Finding the share of S replaced by Se at which LiSbS2 (C2/c) reaches a target lattice parameter c

We now ask at which share of S replaced by Se the lattice parameter c of LiSbS2 (C2/c) reaches 6.658 Å, to within 0.020 Å, and we answer this with calculations using PBEsol in VASP 6.6.1. Here the choice is limited: a run can be performed at 0, 25, 50, 75 and 100 %, and at no other setting.

The first run, at 75 %, gives 6.886 Å. We are above the target and need a second point to see which way to go. At 50 % the calculation gives 6.814 Å.

That step moved the right way yet fell short, so the next run is at 25 %, further along, and it yields 6.734 Å. The straight line through the two most recent runs crosses the target at about 1 %. Taking the closest available setting, 0 %, we find 6.650 Å. The result therefore lies close enough to the target of 6.658 Å, and we stop after four runs.